# Finding the pressure at which TaNb4Ru5 (P2/m) reaches a chosen lattice parameter a

For TaNb4Ru5 (P2/m), the question is what pressure gives a lattice parameter a of 6.843 Å, within 0.003 Å. Runs at different settings were calculated in GPAW with PBEsol. It should be kept in mind that runs are possible only at 0, 2.5, 5 and 7.5 GPa.

Starting at 2.5 GPa, the calculated value is 6.883 Å. The current result is too high. From physics it is known that pressure usually shortens the lattice parameters. Following this, the next run used 7.5 GPa and gave 6.843 Å. This is within the tolerance of the target, so the search ends here.